I looked for one of 11 crystals of space group Pm-3m with a mean nearest-neighbour distance of 2.2179 Å within 0.0300 Å, calculating the candidates one by one with PBEsol+D3 in SIESTA 5.4.2.

The mean atomic mass of every candidate is already known and is listed below.

```
candidate  mean atomic mass (u)
Ca3SnO                    50.99
Na3SI                     45.59
Rb4Cl3F                   58.40
KNa3H4                    14.01
K3AuO                     66.05
Mg4Se3O                   43.77
K3NaH4                    18.04
Mg3PbF8                   36.01
Mg4SeO3                   28.02
Ca3GeO                    41.77
Rb4ClF3                   54.29
```

I chose candidates with one trend in mind: in earlier results for crystals of space group Pm-3m, those with a higher mean atomic mass tend to have a larger mean nearest-neighbour distance.

First up was K3AuO, at 2.7801 Å. Too high, so I moved to a crystal with a lower mean atomic mass, namely Mg3PbF8 (36.01 u), which gave 2.2344 Å. So this is the crystal in question, and the search ended after two runs.